This section determines the biaxial strain in the (0001) plane at which GaCu6Bi (P-6m2) has a mean nearest-neighbour distance of 2.5876 Å, within 0.0004 Å, using PET-OMat-S in UPET. Calculations can only be run at -1, -0.5, 0, +0.5 and +1 %.

With the first setting, 0 %, the value is 2.5909 Å. Since the value is too high and the direction is not yet known, a second run follows at -0.5 %, giving 2.5932 Å. Drawing a straight line through the last two results puts the target near +0.72 %, so the next run is at +0.5 %. It gives 2.5890 Å. According to a straight line through the last two runs, about +0.83 % should meet the target. The run at +1 %, the closest setting, gives 2.5875 Å. This lies within the tolerance, and the search ends here.